## Locating the strain along [001] under uniaxial stress at which LaTiAlSnO6 (F-43m) attains a target density

Objective: the strain along [001] under uniaxial stress at which LaTiAlSnO6 (F-43m) has a density of 6.345 g/cm³, to within 0.004 g/cm³. Method: PBEsol as implemented in GPAW 26.7.0. Calculations are available only at the following settings: -3.6, -2.4, -1.2 and 0 %.

The first run, at 0 %, gives 6.284 g/cm³. The result so far is too low. Given that stretching a crystal usually lowers its density, -2.4 % is chosen next and yields 6.344 g/cm³. With this result inside the tolerance, the search concludes after two runs.